## Finding the pressure that gives Zr3HfO8 (C2/m) the wanted mean nearest-neighbour distance

Goal: find the pressure at which the mean nearest-neighbour distance of Zr3HfO8 (C2/m) is 2.170 Å, give or take 0.002 Å. The calculations are done with r2SCAN in VASP 6.6.1. The available settings are 0, 4, 8 and 16 GPa, and no others can be run.

Starting at 0 GPa, we get 2.189 Å. Running 8 GPa next gives 2.169 Å. The choice of side comes from the fact that pressure usually brings the atoms closer together, and the value before it was too high. This falls inside the tolerance, so the search is finished.